Which strain along [0001] under uniaxial stress brings the density of Sc2AlN3 (P-3m1) to 4.218 g/cm³? We accept anything within 0.005 g/cm³. To find out, we run PBE in GPAW 26.7.0. The catch is that runs exist for -1.6, -0.8, 0, +0.8 and +1.6 % and for nothing in between.

First try: -1.6 %. That gives 4.248 g/cm³. The value came out too high. What we know is that stretching a crystal usually lowers its density. So -0.8 % is the sensible next step. It gives 4.226 g/cm³. Still short of the target, though moving the right way. At 0 % we get 4.203 g/cm³. The search ends without a match. The results for -0.8 % and 0 % lie on either side of 4.218 g/cm³. These settings are neighbours, and neither is within the tolerance. -0.8 % is closest, with 4.226 g/cm³. Between them, a straight line crosses the target at about -0.52 %.

This table puts every run from the text in one place. It keeps the order in which they ran.

```
strain (%),density (g/cm³)
-1.6,4.248
-0.8,4.226
0,4.203
```